# LaTaO4 (Pbca): finding the biaxial strain in the (001) plane for a given in-plane stress

The in-plane stress of LaTaO4 (Pbca) is to be brought to 6.66 GPa, within 0.70 GPa, by choosing the biaxial strain in the (001) plane. Each run is an r2SCAN+SOC calculation in the unnamed plane-wave code. The available settings are -2.4, -1.2, +1.2 and +2.4 %. Runs cannot be performed anywhere else.

At -1.2 % the result is -4.17 GPa. The current result is too low. Given that more stretching needs more tensile stress, +1.2 % is the sensible next choice, and it yields 3.51 GPa. A straight line through the last two runs reaches the target at about +2.2 %. The nearest available setting is +2.4 %, which gives 6.53 GPa. That lies within the tolerance, and the search is complete after three runs.